**The strain along [111] under uniaxial stress that gives BeSe (zinc blende) a chosen transverse strain**

We seek the strain along [111] under uniaxial stress for which the transverse strain of BeSe (zinc blende) equals 0.16 % within 0.02 %. The calculations are done with GFN1-xTB using tblite. Calculations could be carried out at -1.5, -0.75, +0.75 and +1.5 % and at no other settings.

The starting point is +1.5 %. It gives -0.18 %. The result so far is too low. It is known that a crystal that is stretched in one direction usually shrinks across it. The next run therefore uses -0.75 %. It gives 0.10 %. A linear estimate from the last two points puts the target near -1.23 %. We run at -1.5 %, the closest setting available. The result is 0.20 %. Between -1.5 % and -0.75 % there is no further setting to try. The target of 0.16 % falls between their results, yet neither is close enough. Of the two, -1.5 % comes closest with 0.20 %. A straight line through both results crosses the target at roughly -1.20 %.